Goal: a density of 4.41 g/cm³ for NbFeS4 (P-6m2), within 0.01 g/cm³, set by biaxial strain in the (0001) plane. All runs are PBE+D3(BJ) calculations in VASP. The answer must come from runs at -1.5, -0.75, 0, +0.75 and +1.5 %, since these are the only settings that can be computed.

A first calculation at 0 % yields 4.48 g/cm³.

The current value is too high, and stretching a crystal usually lowers its density. The search therefore moves to +0.75 %. The result there is 4.43 g/cm³.

Not far enough yet. A run further on, at +1.5 %, gives 4.38 g/cm³.

Look at +0.75 % and +1.5 %. No other setting lies between them. The target of 4.41 g/cm³ falls between their results. But both results miss the tolerance. So the search ends with +0.75 % as the closest, at 4.43 g/cm³. Drawing a straight line between the two results gives about +1.05 %.